There are 10 crystals of four elements to choose from. We look for one with a band gap of 2.17 eV, within 0.20 eV. The band gap is calculated with r2SCAN in VASP, one candidate at a time.

We already have the mean atomic mass of each candidate. The table shows these values.

```json
[
  {"candidate": "CaSn2PbO6", "structure": "Pmm2", "mean atomic mass (u)": 58.1},
  {"candidate": "ZrTiTa4Si12", "structure": "P2", "mean atomic mass (u)": 66.7},
  {"candidate": "HfGeSO2", "structure": "P4/mmm", "mean atomic mass (u)": 63.0},
  {"candidate": "K2PO3F", "structure": "Pnma", "mean atomic mass (u)": 25.2},
  {"candidate": "AlGaIn3P5", "structure": "C222_1", "mean atomic mass (u)": 59.6},
  {"candidate": "KLuZr2O6", "structure": "Pmm2", "mean atomic mass (u)": 49.3},
  {"candidate": "Lu4Zn2CuIr", "structure": "R-3m", "mean atomic mass (u)": 135.8},
  {"candidate": "YInSi2O7", "structure": "C2", "mean atomic mass (u)": 33.8},
  {"candidate": "GeBiSbS4", "structure": "I-4m2", "mean atomic mass (u)": 75.9},
  {"candidate": "Al2Ga2InP5", "structure": "Cm", "mean atomic mass (u)": 46.3}
]
```

The choice is guided by earlier results for crystals of four elements. In those, the mean atomic mass and the band gap mostly move in opposite directions. A higher mean atomic mass therefore points to a smaller band gap.

We begin with YInSi2O7, which gives 4.35 eV. The result is above the target. The next candidate should have a higher mean atomic mass. We take ZrTiTa4Si12, whose mean atomic mass is 66.7 u. It gives 0.00 eV. A straight line through the last two results puts the target at a mean atomic mass of about 50.3 u. Of the remaining candidates, KLuZr2O6 comes nearest, with 49.3 u. It gives 4.22 eV. By a straight line through the last two results, we need a mean atomic mass of about 57.8 u. CaSn2PbO6 has 58.1 u, the nearest value left. Its result is 2.17 eV. This crystal meets the tolerance. The search ends after four runs.